Calculations with PBE in Quantum ESPRESSO determine at which strain along [010] under uniaxial stress the density of states near the Fermi level of TiMo (Cmmm) comes to 1.26 states/eV per atom within 0.01 states/eV per atom. The available settings are limited to -2.4, -1.6, -0.8 and 0 %.

The search begins at 0 %, which gives 1.21 states/eV per atom. The result at the extreme setting lies below the target, which leaves settings on a single side. Of these, −1.6 % is the next to run, and it returns 1.26 states/eV per atom. This meets the target: at −1.6 %, the value is 1.26 states/eV per atom, after two runs in total.